We want to find the pressure at which Ni2SnBi (P-6m2) has a density of 11.406 g/cm³, to within 0.060 g/cm³, using r2SCAN in VASP. Runs are only possible at the following settings: 0, 4, 8 and 16 GPa.

A first run at 0 GPa comes out at 10.220 g/cm³. Our current value is too low. Physics points the way here: pressure raises the density. Following that, we moved to 8 GPa and obtained 10.864 g/cm³. From a straight line through the previous two points, the target should lie at roughly 14.7 GPa. Running at the nearest setting, 16 GPa, gives 11.394 g/cm³. The result is within the tolerance, which completes the search after three runs.

Here is the full list of runs from this page, kept in the order we ran them.

| pressure (GPa) | density (g/cm³) |
|---|---|
| 0 | 10.220 |
| 8 | 10.864 |
| 16 | 11.394 |